The target is a maximum zone-centre phonon frequency without LO shift of 690.06 cm⁻¹, with a tolerance of 30.00 cm⁻¹, and the candidates are 12 crystals that contain tin. Their maximum zone-centre phonon frequency without LO shift is calculated individually with SevenNet-l3i5 in SevenNet.

For all candidates the mean atomic mass is available in advance. It is listed below.

| candidate | structure | mean atomic mass (u) |
|---|---|---|
| HfZn2SnO6 | R3 | 52.40 |
| BaRu2SnO6 | P4/mmm | 55.42 |
| Ga2Pd3Sn2 | Cm | 99.45 |
| Mg2TiSnO6 | P4mm | 31.12 |
| Si5SnPbC5 | Pm | 43.87 |
| CaZrPd2Sn2 | R3m | 96.93 |
| Cu3Ag3Sn2 | Pmm2 | 93.96 |
| Cd3HgPd3Sn | Pm | 121.97 |
| Cu6AuSn | P4/mmm | 87.12 |
| ZrGe2SnO6 | P4/mmm | 45.12 |
| TiSi3SnC3 | P3m1 | 35.86 |
| AlSn2BiO6 | Fm-3m | 56.94 |

Earlier results for crystals that contain tin show that those with a higher mean atomic mass mostly have a lower maximum zone-centre phonon frequency without LO shift. This guides the choice of the next candidate. The first candidate is BaRu2SnO6, whose maximum zone-centre phonon frequency without LO shift comes out as 574.62 cm⁻¹. This is too low, so a crystal with a lower mean atomic mass is taken next: Si5SnPbC5, with a mean atomic mass of 43.87 u. It gives 933.78 cm⁻¹. A linear estimate from the last two results puts the target near a mean atomic mass of 51.71 u. The closest remaining candidate is HfZn2SnO6, with 52.40 u, which yields 697.95 cm⁻¹. The crystal thus meets the target of 690.06 cm⁻¹, and no further candidate is examined.